## Search for a target longitudinal speed of sound among crystals that contain germanium

Which of 13 crystals that contain germanium has a longitudinal speed of sound of 4.155 km/s, within 0.070 km/s? Candidates are calculated one at a time with PET-OMat-S in UPET 0.3.1. The mean atomic mass of each candidate is already known and is listed below.

| candidate | mean atomic mass (u) |
|---|---|
| Cr2Co2SiGe (P-3m1) | 53.76 |
| CoPtGe (half-Heusler) | 108.88 |
| GeSn3C2 (P6_3mc) | 75.46 |
| Si5GeSnC (Amm2) | 42.97 |
| SiGe4C (Cm) | 55.10 |
| ZrNi6Si3Ge3 (P-6m2) | 57.35 |
| Ru2SiGe (P2_1/m) | 75.71 |
| HfWSi2Ge2 (C2) | 93.96 |
| Nb3Ru3Si2GeSn (Pm) | 82.94 |
| CuGeAsSe (R3m) | 72.52 |
| Ni2Pt4SiGe2 (Amm2) | 119.01 |
| CuAgHgGeSe4 (Aem2) | 95.06 |
| Ru2SiGe (P2_1) | 75.71 |

For crystals that contain germanium, earlier results indicate that the longitudinal speed of sound is mostly lower when the mean atomic mass is higher. This rule guided the next choice.

The first calculation is for Si5GeSnC and gives 5.475 km/s.

Too high a value calls for a higher mean atomic mass. The next candidate, Nb3Ru3Si2GeSn with 82.94 u, gives 5.390 km/s.

The result is too high, so a crystal with a higher mean atomic mass is chosen next: Ni2Pt4SiGe2, with 119.01 u. It gives 4.146 km/s.

This crystal is therefore the one that was looked for.